### SrHgO2 (R-3m): tuning the strain normal to the plane through the biaxial strain in the (0001) plane

Calculations with r2SCAN in GPAW 26.7.0 are used to find a biaxial strain in the (0001) plane for SrHgO2 (R-3m). At that setting, the strain normal to the plane should equal 0.759 % within 0.080 %. Calculations are available only at the following settings: -1.5, -0.75, +0.75 and +1.5 %.

We begin at -0.75 %. The result is 0.386 %. So far the result is too low. It is known that a crystal that is stretched in a plane usually gets thinner across it. The search therefore moves to -1.5 %. The value there is 0.777 %. The result is close enough to 0.759 %. The search is complete after two runs. An interpolation between the runs places the exact value of 0.759 % at about -1.465 %.